## Screening of single layers for a specified electron affinity

Which of 12 single layers has an electron affinity of 5.242 eV, within 0.090 eV? Candidates are calculated one by one, using HSE06 in VASP. Before these calculations, all structures had been relaxed using PBE.

Previous calculations provide the band gap for each candidate, as follows.

| candidate | band gap (eV) |
|---|---|
| LiGaBr4 | 3.28 |
| Zr2PtSnSe8 | 0.93 |
| GeC | 2.84 |
| CdHgI4 | 2.22 |
| Bi6TeSe3S5 | 1.55 |
| TiSeS | 1.14 |
| InGeBiSe4 | 1.18 |
| Hf2Se3S | 1.39 |
| ZrPtSe4 | 0.80 |
| Hf2SnSeS5 | 1.61 |
| BiBr3 | 3.81 |
| YI3 | 4.17 |

For single layers, previous results indicate that the electron affinity is mostly smaller where the band gap is larger. The choice of the next candidate follows this trend. The first candidate is GeC, with an electron affinity of 2.456 eV. The value falls short of the target. We therefore moved to Zr2PtSnSe8, whose band gap is smaller at 0.93 eV, and obtained 5.190 eV. This crystal fits the target, and the search stops here.